## Search over pressure for a chosen mean nearest-neighbour distance of NaZnCO3F (P-6m2)

Target for NaZnCO3F (P-6m2): a mean nearest-neighbour distance of 1.6363 Å, within 0.0010 Å. I vary the pressure and calculate each setting with PBE in SIESTA. I can only run the calculations at 0, 2, 4 and 6 GPa.

First run at 0 GPa: 1.6548 Å.

The last result is too high, and pressure usually brings the atoms closer together. I therefore chose 4 GPa as the next setting. Result: 1.6367 Å. That is within the tolerance, so I stop here after two runs.